The aim is to establish, by TASK calculations in GPAW, the pressure at which the minimum direct gap of KMg4As2P (P4/mmm) equals 1.83 eV to within 0.02 eV. Relaxed structures from HSE06 served as the starting point for these calculations. Only the settings 0, 1, 2, 3 and 4 GPa are available for calculation.

The first run, at 0 GPa, gives 2.31 eV.

Because the first setting was at the edge of the range and its value was too high, the remaining settings all lie in one direction. 2 GPa follows and returns 2.03 eV.

A straight line through the last two runs suggests 3.4 GPa. The nearest setting that can be used is 3 GPa, giving 1.91 eV.

On a linear estimate the target lies at roughly 3.7 GPa, so the next run was at 4 GPa. It gives 1.79 eV.

Neither 3 GPa nor 4 GPa gives a result within tolerance, although the target of 1.83 eV lies between them and no setting sits between the two. The closer of the pair is 4 GPa, with 1.79 eV. Interpolating linearly gives an estimate of about 3.7 GPa.